Which of 9 films that contain hydrogen has an ionisation energy of 3.9 eV, within 0.1 eV? I calculate the ionisation energy with PBEsol in GPAW, one candidate at a time.

Earlier calculations give the band gap of each candidate, listed in the table below.

```
candidate      crystal structure                     film  band gap (eV)
Ca2OsH6(111)               Fm-3m                    8.3 Å            2.7
NaH(001)               rock salt                   11.9 Å            3.3
SrH2(001)                   Pnma                   18.0 Å            2.8
Sr4H7Br(001)                   –  14 Å, Br at the surface            3.1
Ba2HF3(11-20)                R3m                    6.6 Å            3.1
Na4H3F(110)               P4/mmm                    7.1 Å            3.5
MgZnHF3(110)                Cmcm                    9.0 Å            5.2
NaHS(100)                 P2_1/m                   11.3 Å            3.0
LiAlH4(110)                P-43m                    5.7 Å            4.4
```

Within films that contain hydrogen, the earlier data show that a larger band gap usually means a higher ionisation energy. This guides which crystal I look at next.

My first calculation is for Na4H3F(110), and it gives 4.2 eV. The result lies above the target. Next I take NaH(001), with a smaller band gap of 3.3 eV, and obtain 4.1 eV. That is too high, so I turn to a crystal with a smaller band gap: Sr4H7Br(001), whose band gap is 3.1 eV. It gives 5.9 eV. The rule of thumb fails for Sr4H7Br(001): its result lies further from the target. So the band gap is only part of the picture, and I keep searching. To bring the value down, I go to a crystal with a smaller band gap: Ca2OsH6(111) (2.7 eV). It gives 3.9 eV. So this is the crystal the search was after, and I stop here.